For TiS2 (CdI2 type), the share of S replaced by Br is adjusted until the calculated lattice parameter c lies within 0.0090 Å of 5.8844 Å. All runs use rVV10 in the unnamed plane-wave code. Runs can be performed at 0, 5.56, 12.5 and 25 %, and at no other setting.

At 12.5 % the calculation yields 5.8681 Å. The value is below the target. To find which way the setting must move, a second run is made at 0 %, which gives 5.7176 Å. The last step went the wrong way, so the next run is at 25 %, on the other side. It gives 5.9140 Å. Settings 12.5 % and 25 % are adjacent, and the target 5.8844 Å falls between their results. Neither lies within the tolerance. Closest setting: 12.5 %, with 5.8681 Å. Estimated setting for the target, by linear interpolation: about 16.9 %.